Locating the share of Na replaced by K that yields a desired mean nearest-neighbour distance for Na2AlIn (I-4m2)

Using UPET with PET-MAD-S 1.6, we search for the share of Na replaced by K that brings the mean nearest-neighbour distance of Na2AlIn (I-4m2) to 3.139 Å within 0.010 Å. Runs can be carried out only at 0, 25, 50, 75 and 100 %, with no intermediate settings.

At 0 %, the initial calculation yields 3.082 Å. The opening run at the edge of the range produced a value that is too low. With one side excluded, the search continues at 25 %, which yields 3.136 Å. The search is complete after two runs, since this value matches the target within the tolerance.